# How to pick, from crystals of space group Pm, a crystal with a chosen density

Which of 12 crystals of space group Pm has a density of 5.29 g/cm³, within 0.20 g/cm³? We calculate the density with r2SCAN in GPAW, one candidate at a time.

The table below gives the mean atomic mass of each candidate, which we know beforehand.

\begin{tabular}{lr}
\hline
candidate & mean atomic mass (u) \\
\hline
CoPd3Si3Ge & 66.9 \\
NbMoSi2Ge2 & 65.0 \\
Ni2PdPtGe4 & 88.7 \\
Ge2BiSb3Te8 & 124.3 \\
MgCd3O4 & 53.2 \\
Hg4SeS3 & 122.2 \\
CoPt3Si3Ge & 100.1 \\
Mg2ZnCdTe2O2 & 64.2 \\
CoNi3Si3Ge & 49.0 \\
WMoSbAsP2 & 89.7 \\
AlIn3AsN3 & 61.0 \\
Si6GeSn2PbC6 & 47.4 \\
\hline
\end{tabular}

For crystals of space group Pm, earlier results suggest that a higher mean atomic mass usually goes with a higher density. This helps us decide which candidate to try.

The first candidate is CoPd3Si3Ge, and its density comes out as 7.76 g/cm³. We are above the target, so we go to CoNi3Si3Ge, whose mean atomic mass of 49.0 u is lower. This gives 6.67 g/cm³. To bring the value down toward the target, we try Si6GeSn2PbC6, with a lower mean atomic mass of 47.4 u. The result is 5.25 g/cm³. We are now close enough to the target of 5.29 g/cm³, and this crystal is the one we wanted.